**PbZrO3 (P4mm) and its minimum direct gap: a scan of biaxial strain in the (001) plane**

The aim is to find the biaxial strain in the (001) plane at which the minimum direct gap of PbZrO3 (P4mm) reaches 2.88 eV, to within 0.02 eV. This is determined from calculations with r2SCAN+rVV10 in VASP. The geometries come from an earlier relaxation with PBEsol. Results can only be obtained for -2, -1, 0, +1 and +2 %.

The initial calculation, at −1 %, returns 3.09 eV. Too high, but with only one point the direction is unclear. A second run at +1 % gives 2.91 eV. The last step went the right way but not far enough, so the next run is at +2 %. It gives 2.83 eV. Neither +1 % nor +2 % gives a result within the tolerance, although the target, 2.88 eV, lies between them. The closer of the pair is +1 %, at 2.91 eV. Interpolating linearly between them gives an estimate of about +1.4 %.

Below is the full set of runs, listed in the order performed.

```
strain (%)  minimum direct gap (eV)
−1                             3.09
1                              2.91
2                              2.83
```